The target is an in-plane stress of 1.582 GPa for AlGa3P4 (Cm), within 0.400 GPa. The setting to vary is biaxial strain in the (010) plane. Each run uses PBEsol in VASP. The settings at which a calculation may be performed are restricted to -2, -1, +1 and +2 %.

The first result is 3.498 GPa. It comes from the run at +2 %. So far the result was too high. It is known that more stretching needs more tensile stress. That pointed to +1 % as the next setting. The run gave 1.790 GPa. This result is within the tolerance. In total the search used two runs.